At which share of Ga replaced by In does the volume per atom of GaAs (zinc blende) come to 24.68 Å³, within 0.30 Å³? This is determined by calculations with PBE in GPAW 26.7.0. The search is confined to 0, 25, 50, 75 and 100 %, since runs are possible at these settings only.

The initial calculation is made at 0 % and returns 23.99 Å³. With 50 %, the next run gives 26.63 Å³. This follows from the first run, which used the outermost setting and returned a value that was too low, so only one side of the range was left to search.

The target lies between the results at 0 % and 50 %. The next run, at 25 %, gives 25.31 Å³. The target of 24.68 Å³ lies between the results for 0 % and 25 %, which are neighbouring settings, but neither result falls within tolerance. The closest is 25 %, at 25.31 Å³. Linear interpolation between the two reaches the target at about 13 %. The search ends without a matching setting.